## Finding the biaxial strain in the (0001) plane for a target volume per atom in Ti4Al2CN (P-3m1)

Calculations with PBE in GPAW 26.7.0 are used to find a suitable biaxial strain in the (0001) plane for Ti4Al2CN (P-3m1). The target is a volume per atom of 14.07 Å³. The tolerance is 0.02 Å³. Runs are possible only at the following settings: 0, +0.75, +1.5 and +2.25 %.

The search starts at 0 %. The result is 13.64 Å³. The value so far is too low. Since stretching a crystal usually gives it more volume, the next setting is taken from the side this points to. That setting is +0.75 %. It gives 13.78 Å³. The last two results define a straight line. This line meets the target at about +2.30 %. The next run uses the nearest setting, +2.25 %, and gives 14.07 Å³. The target of 14.07 Å³ is reached within the tolerance. The search stops after three runs.